Screening of crystals of the WC type for a specified mean nearest-neighbour distance

This memo sets out a search among 9 crystals of the WC type for a mean nearest-neighbour distance of 2.4442 Å within 0.0200 Å, calculating one candidate at a time with revTPSS in VASP 6.6.1.

The following table gives the known mean atomic mass for every candidate.

| candidate | mean atomic mass (u) |
|---|---|
| ZrTe | 109 |
| MoP | 63 |
| TaAs | 128 |
| TaN | 97 |
| CdPb | 160 |
| LiPd | 57 |
| WP | 107 |
| ZnPb | 136 |
| NiPd | 83 |

In crystals of the WC type, earlier calculations show the mean nearest-neighbour distance tending to be larger when the mean atomic mass is higher. Candidates are chosen with this in mind. NiPd was calculated first and gives 2.5870 Å. Being too high, this points towards a lower mean atomic mass. The candidate MoP, with a mean atomic mass of 63 u, gives 2.4453 Å. This is the crystal sought, and the search ends after two runs.